## On the Debye temperature of crystals of space group I-4m2 and the search for a target value

We search 8 crystals of space group I-4m2 for a Debye temperature of 454.68 K, allowing a tolerance of 10.00 K. Each candidate is treated individually with the unnamed plane-wave code at the r2SCAN level.

The following table gives the mean nearest-neighbour distance of the candidates, taken from previous calculations.

| candidate | mean nearest-neighbour distance (Å) |
|---|---|
| Lu2VAsO8 | 1.788 |
| In3Sb2P | 2.719 |
| In2CuBiSe2 | 2.605 |
| Zr2Mo2CN | 2.087 |
| TiTaNb2C4 | 2.198 |
| SrVNiAs2 | 2.593 |
| TiWC | 2.046 |
| TiMoC | 2.037 |

Among crystals of space group I-4m2, previous calculations indicate that a larger mean nearest-neighbour distance generally accompanies a lower Debye temperature, and the selection is made accordingly.

The initial candidate, In2CuBiSe2, returns a Debye temperature of 183.13 K. The result being too low, the search proceeds to Zr2Mo2CN, whose mean nearest-neighbour distance of 2.087 Å is smaller. It returns 422.10 K. Drawing a straight line through the last two points, the target corresponds to a mean nearest-neighbour distance near 2.016 Å. Of those left, TiMoC is closest at 2.037 Å, and its result is 550.48 K. With the result too high, TiWC is selected for its larger mean nearest-neighbour distance (2.046 Å). Its calculated value is 453.76 K. This crystal is therefore the one sought, and the search ends after four runs.